The goal is an in-plane stress of 0.6 GPa for CrAg6GeS8 (Pm), within 0.2 GPa, by adjusting the biaxial strain in the (010) plane. The runs below were done with PET-OMAD-S in UPET 0.3.1. The set of settings is fixed at -2, -1, +1 and +2 %, and runs outside that set are not possible.

At −1 % the result is −0.8 GPa. Here it helps to recall that more stretching needs more tensile stress. The value is currently too low, so the next run uses +2 % and gives 1.5 GPa. A linear estimate based on the last two runs suggests +0.8 %. The closest setting is +1 %, and the calculation there gives 0.7 GPa. This result is close enough to 0.6 GPa, and the search ends after three runs.